# Matching a wanted band gap in W2TeSe2S (P3m1) by changing the biaxial strain in the (0001) plane

The question is at which biaxial strain in the (0001) plane the band gap of W2TeSe2S (P3m1) reaches 1.29 eV, within 0.02 eV. I answer it with G0W0@r2SCAN calculations in VASP 6.6.1. Before these calculations, HSE06+D3 serves to relax the crystal structures. The available runs cover -0.8, 0, +0.8 and +1.6 %, with nothing in between.

The first result, at 0 %, is 1.16 eV. The value is too low. With only one run I cannot tell the direction, so I try +1.6 % next and get 0.84 eV. Going by a straight line through the last two points, the target lies at about -0.65 %. So I take -0.8 %, the nearest setting, which gives 1.30 eV. This meets the target 1.29 eV within the tolerance, so no further runs are needed.

For reference, this table collects every run from the text above, in the order in which I ran them.

| strain (%) | band gap (eV) |
|---|---|
| 0 | 1.16 |
| 1.6 | 0.84 |
| -0.8 | 1.30 |